At which biaxial strain in the (001) plane does the minimum direct gap of TaAlO4 (C2/c) reach 3.365 eV, within 0.006 eV? Calculations with PBEsol in VASP are used to answer this. Calculations are available at 0, +0.75, +1.5 and +2.25 % and at no other settings.

At +0.75 %, the starting point, the result is 3.325 eV. The value falls short of the target, but one run alone does not reveal which way the setting should change. A second run at +2.25 % gives 3.404 eV. Fitting a straight line to the last two runs gives an estimate of about +1.51 % for the target. With +1.5 % as the nearest available setting, the result is 3.361 eV. With this result inside the tolerance, the search stops here, having taken three runs.